The task is to find which of 12 crystals that contain aluminium has a mean nearest-neighbour distance of 2.500 Å, within 0.030 Å. The mean nearest-neighbour distance is calculated for one candidate at a time with PET-OMat-S in UPET.

The table below gives the known mean atomic mass of every candidate.

| candidate | structure | mean atomic mass (u) |
|---|---|---|
| Al4CoRh | R-3m | 45 |
| AlGa2BN4 | R3m | 29 |
| AlGa3P4 | I-42m | 45 |
| ZnAl4As4Se | R3m | 55 |
| AlCo2 | P-3m1 | 48 |
| Al3Ga3Sb4As2 | Pmm2 | 77 |
| ZrHf2Al | Pmm2 | 119 |
| K2NaAlF6 | Fm-3m | 24 |
| Al5NiRh2 | Pmm2 | 50 |
| Al8Ni5Cu2Ir | Cmmm | 52 |
| CrAlInCu | P4mm | 64 |
| Y3Sc2Al3N8 | Cm | 34 |

Within crystals that contain aluminium, earlier results associate a higher mean atomic mass mostly with a larger mean nearest-neighbour distance, which guides the choice.

Y3Sc2Al3N8 is calculated first. Its mean nearest-neighbour distance is 2.023 Å. This is below the target, so a crystal with a higher mean atomic mass is taken next: Al3Ga3Sb4As2, with a mean atomic mass of 77 u. It gives 2.605 Å. Joining the two latest results by a straight line gives a mean atomic mass of roughly 69 u for the target. Among those left, CrAlInCu, with 64 u, lies nearest. Its result is 2.658 Å. For CrAlInCu, the result departs from the target instead of approaching it. This indicates that the mean atomic mass does not account for everything. The search continues nonetheless. With the value too high, the next choice is Al8Ni5Cu2Ir, whose mean atomic mass of 52 u is lower. The calculation gives 2.518 Å. This meets the target within the tolerance, and the crystal sought is thus identified.